## Co7Cu (P4/mmm): adjusting biaxial strain in the (001) plane to reach a given density

The question is which biaxial strain in the (001) plane gives Co7Cu (P4/mmm) a density of 8.992 g/cm³, allowing a deviation of 0.006 g/cm³. I answer it with MACE 0.3.16, at the MACE-MPA-0 level. I can only run calculations at the following settings: -1.5, -1, -0.5 and 0 %.

Beginning with -1.5 %, I get 9.071 g/cm³.

So far the result is too high. It is known that stretching a crystal usually lowers its density. This points me to -0.5 %, and that run gives 8.991 g/cm³.

This meets the target of 8.992 g/cm³ within the tolerance, so no further run is needed.

The runs, interpolated, place the exact value 8.992 g/cm³ near -0.513 %.